To answer at which biaxial strain in the (0001) plane the effective hole mass of W4Se3S5 (P3m1) reaches 0.808 mₑ within 0.007 mₑ, runs with PBE+D3(BJ) in VASP 6.6.1 are carried out. Within this work, runs are possible at -1.5, -1, -0.5 and 0 % and at no other settings.

Starting at −1.5 %, the calculation gives 0.954 mₑ. A value that is too high at an end of the range leaves just one direction to go. So the search moves to −1 %. This run gives 0.906 mₑ. Drawing a straight line through the last two results puts the target at about +0.02 %, so the next run is at 0 %, the nearest setting available. It gives 0.813 mₑ. The tolerance is satisfied at this point, which concludes the search.

All of the runs described so far are summarised below, in the sequence in which they were performed.

```
strain (%)  hole mass (mₑ)
−1.5                 0.954
−1                   0.906
0                    0.813
```